Which of 9 antimony-doped crystals has a substitution energy of 2.05 eV, within 0.04 eV? The substitution energy is calculated one candidate at a time with rev-vdW-DF2 in VASP 6.6.1. Earlier calculations give the change in volume per atom for each candidate. These values are listed below.

```
candidate   crystal structure                      defect  change in volume (%)
NbWTe2Se2               P-6m2  Sb-doped, cell of 24 atoms                  4.62
TiWTe4                  P-6m2  Sb-doped, cell of 24 atoms                 -0.55
WMo3Te4S4                P3m1  Sb-doped, cell of 36 atoms                 -0.36
Sn2SeS3                  P3m1  Sb-doped, cell of 24 atoms                  0.12
TaMoTeSe3                P3m1  Sb-doped, cell of 24 atoms                 -1.35
Bi2Te3                   R-3m  Sb-doped, cell of 35 atoms                 -1.06
GeSnS4                  P-3m1  Sb-doped, cell of 24 atoms                  2.64
GeSn2Se6                P-3m1  Sb-doped, cell of 36 atoms                  0.71
WMo3Te5Se3               P3m1  Sb-doped, cell of 36 atoms                  0.09
```

Earlier data on antimony-doped crystals show a trend. A larger change in volume per atom mostly comes with a higher substitution energy.

First candidate: Sb-doped WMo3Te4S4. Result: 0.93 eV.

To bring the value up, a crystal with a larger change in volume per atom is chosen. This is Sb-doped NbWTe2Se2 (4.62 %), which gives 2.05 eV.

This is the crystal sought. The search ends after two runs.